To see where the density of Ge5SnN8 (R-3m) comes to 6.43 g/cm³ within 0.01 g/cm³, I varied the strain along [1-100] under uniaxial stress and calculated each case with PET-OMat-S in UPET 0.3.1. The settings available to me are -1, 0, +1 and +2 %, and nothing in between.

The first calculation was at 0 %. It came out at 6.51 g/cm³. The value so far was too high. Since stretching a crystal usually lowers its density, I knew which side to go to, and the next run at +2 % gave 6.43 g/cm³. This is close enough to 6.43 g/cm³, and the search ended with that run.